## Finding the biaxial strain in the (001) plane that gives BeTe (zinc blende) its wanted in-plane stress

At which biaxial strain in the (001) plane does the in-plane stress of BeTe (zinc blende) reach -1.828 GPa, within 0.200 GPa? Calculations with PBEsol in Quantum ESPRESSO answer this. Only the settings -1.6, -0.8, +0.8 and +1.6 % are available for a run, and the search stays within them.

Starting at +0.8 %, we find 0.858 GPa. At this point the value is too high. The next run uses -0.8 %, because more stretching needs more tensile stress, and it gives -0.897 GPa. A linear estimate from the last two runs puts the target near -1.65 %. We run the nearest available setting, -1.6 %, and obtain -1.860 GPa. The result falls within the tolerance, which completes the search.

The table lists each of these runs in turn, from first to last.

| strain (%) | in-plane stress (GPa) |
|---|---|
| 0.8 | 0.858 |
| -0.8 | -0.897 |
| -1.6 | -1.860 |